We seek the share of Ni replaced by Li at which MgInNi2 (I4/mmm) attains a mean nearest-neighbour distance of 2.75 Å to within 0.01 Å, determining it through PBE calculations in Quantum ESPRESSO. Calculations are available only at 0, 25, 50, 75 and 100 %, so the answer has to be drawn from these settings.

At 75 %, the initial calculation yields 2.78 Å. This value is too high, and since a single run cannot show which direction to take, a second run is made at 25 %, giving 2.70 Å.

On a linear estimate the target lies at about 56 %, and at 50 %, the nearest setting available, one obtains 2.75 Å. This lies within the tolerance, and the search ended there.